Among 8 crystals of space group C2, the task is to identify a crystal whose quasiparticle mass enhancement equals 1.076 within 0.010. Each candidate in turn is calculated with PBEsol+DMFT in w2dynamics 1.1.5 on the bands of Quantum ESPRESSO 7.5. Before these calculations, the structures were relaxed with a different method, r2SCAN. The calculations assume a paramagnet at 600 K.

The following table collects the maximum lasting d-shell moment of every candidate, taken from earlier calculations.

```
candidate	max. lasting moment of a d shell (μB)
CuAsN2	0.01
ZrTiSi3Ge	0.11
TiTaSi3Ge	0.06
W2Mo4Si3	0.09
HfTiSi3Ge	0.04
Ga4Co6Ge3Sn	0.25
TiNbSi3Ge	0.04
Ga4Co6GeSn3	0.29
```

Earlier results for crystals of space group C2 indicate that a larger maximum lasting d-shell moment mostly goes together with a larger quasiparticle mass enhancement. The choice of candidates was based on this.

The first calculation is made for CuAsN2 and gives 1.000.

The value falls short of the target, and the search therefore moves to a larger maximum lasting d-shell moment. For TiTaSi3Ge, with a maximum lasting d-shell moment of 0.06 μB, the result is 1.050.

A straight line through the last two results puts the target at a maximum lasting d-shell moment of about 0.09 μB. Of the remaining candidates, W2Mo4Si3 comes nearest, with 0.09 μB, and it gives 1.075.

This value meets the target within the tolerance, so this crystal is the one being looked for.